### Screening crystals of space group C2/m by transverse speed of sound

Problem: which of 12 crystals of space group C2/m has a transverse speed of sound of 3.24 km/s, within 0.09 km/s? The transverse speed of sound is calculated with SevenNet-l3i5 in SevenNet 0.13.0, one candidate at a time. The mean nearest-neighbour distance of each candidate is known from earlier calculations:

```json
[
  {"candidate": "Sc4AlGaN6", "mean nearest-neighbour distance (Å)": 2.177},
  {"candidate": "MnRu5Sn6", "mean nearest-neighbour distance (Å)": 2.655},
  {"candidate": "CdPb5Se2S4", "mean nearest-neighbour distance (Å)": 2.873},
  {"candidate": "Hf2SiGeO8", "mean nearest-neighbour distance (Å)": 1.882},
  {"candidate": "Ta2Nb2CrN5", "mean nearest-neighbour distance (Å)": 2.098},
  {"candidate": "LaScAu2O4", "mean nearest-neighbour distance (Å)": 2.096},
  {"candidate": "Ta2Nb3N5", "mean nearest-neighbour distance (Å)": 2.167},
  {"candidate": "AlGa6N7", "mean nearest-neighbour distance (Å)": 2.091},
  {"candidate": "CaCdF4", "mean nearest-neighbour distance (Å)": 2.380},
  {"candidate": "Ba2PbBiS6", "mean nearest-neighbour distance (Å)": 2.752},
  {"candidate": "Cd5SeS4", "mean nearest-neighbour distance (Å)": 2.715},
  {"candidate": "Ca2HfRuO6", "mean nearest-neighbour distance (Å)": 2.088}
]
```

Among crystals of space group C2/m, a larger mean nearest-neighbour distance has mostly gone with a lower transverse speed of sound in earlier results, so the search uses this as a guide.

The search begins with Ta2Nb3N5, which gives 2.72 km/s. Too low. Next is Ca2HfRuO6, chosen for its smaller mean nearest-neighbour distance of 2.088 Å, and it gives 3.18 km/s. Since this result meets the target within the tolerance, this crystal is the answer.